The aim is a mean nearest-neighbour distance of 2.0986 Å for TiSnPb2O6 (P4/mmm), within 0.0020 Å, by changing the pressure. Each setting was calculated with PBEsol, using VASP. Since the calculations can only be done at 0, 5, 10 and 15 GPa, the question really comes down to which of these settings gets closest.

I started at 0 GPa, which gives 2.1313 Å.

The current result is too high, and pressure usually brings the atoms closer together. Putting those two together, the next setting to try was 10 GPa. It gave 2.0980 Å. Since this is within the tolerance, the search is finished, with two runs in total.